At what shear strain between [001] and [010] does the minimum direct gap of MgZn2S3 (Cc) reach 2.369 eV, within 0.008 eV? Calculations with LDA in GPAW 26.7.0 answer this. The available settings are 0, +1.8, +3.6 and +5.4 %. No others can be computed.

We start at 0 % and get 2.469 eV. The value from the first run is too high. That run used an extreme setting, so every remaining setting lies on one side. We try +3.6 % next and get 2.371 eV. The target is 2.369 eV, and this result lies within the tolerance. We stop here.